Finding the pressure that gives Bi2SO2 (Pnnm) a chosen density

The density of Bi2SO2 (Pnnm) is to be brought to 10.207 g/cm³, within 0.060 g/cm³, by a suitable choice of pressure. The calculations use PBEsol in the unnamed plane-wave code. Runs are possible at 0, 4, 8, 12 and 16 GPa, and not at any setting in between.

The result of the first run, at 0 GPa, is 9.209 g/cm³. Here the value is too low, and pressure raises the density. This points to 4 GPa as the next setting, which yields 9.588 g/cm³. Drawing a straight line through the two latest points puts the target at roughly 10.5 GPa. At 12 GPa, the nearest available setting, the result is 10.195 g/cm³. This meets the target of 10.207 g/cm³ within the tolerance, and no further runs are needed.